This search varies the biaxial strain in the (0001) plane for SiC (P-6m2) until its mean nearest-neighbour distance comes within 0.0030 Å of 1.8255 Å. Each run uses LDA in SIESTA 5.4.2. Runs are possible only at 0, +1.2, +2.4 and +3.6 %.

At +3.6 %, the first result is 1.8482 Å.
The value so far is too high. Since stretching a crystal usually moves its atoms apart, the next run uses +2.4 %. It gives 1.8268 Å.
The value falls within the tolerance. No further run is needed.